This page follows a search among 13 crystals that contain aluminium for an effective electron mass of 0.082 mₑ, within 0.020 mₑ. Each candidate gets its own PBEsol calculation in Elk 10.4.9. The following table gives the band gap of the candidates, taken from earlier calculations.

```
candidate  structure  band gap (eV)
SrAlSiH         P3m1          0.420
AlInAsP         Pmm2          1.021
Al2InAs3       I-4m2          0.977
AlInP2          P3m1          1.383
Al2InSb3       I-4m2          0.760
InAlSb2         P3m1          0.397
AlN        NiAs type          4.747
Al4SbAs3       P-43m          0.638
GaAl3N4        P-43m          3.313
LaYAl2O6         R32          4.516
AlP         wurtzite          1.825
Al2SbP           R3m          0.372
AlBSbP          P3m1          0.593
```

Among crystals that contain aluminium, a larger band gap mostly goes with a larger effective electron mass, according to earlier results. This guides which candidate we try.

The first candidate is Al2InSb3, and its effective electron mass comes out as 0.052 mₑ.

Since the value is too low, we try Al2InAs3, which has a larger band gap (0.977 eV). It gives 0.069 mₑ.

That makes this crystal the one we want, and we stop here.